At which pressure does the mean nearest-neighbour distance of Tl2CuPb2O6 (I4/mmm) come to 2.1080 Å, within 0.0010 Å? We settle this by calculations with PBE in the unnamed code. Calculations are available only at the following settings: 0, 2.5, 5 and 7.5 GPa.

We begin at 0 GPa and obtain 2.1167 Å. With the result too high, we can rely on a simple physical fact: pressure usually brings the atoms closer together. The setting that this suggests next is 2.5 GPa, and it gives 2.1074 Å. That is close enough to the target of 2.1080 Å, and the search stops.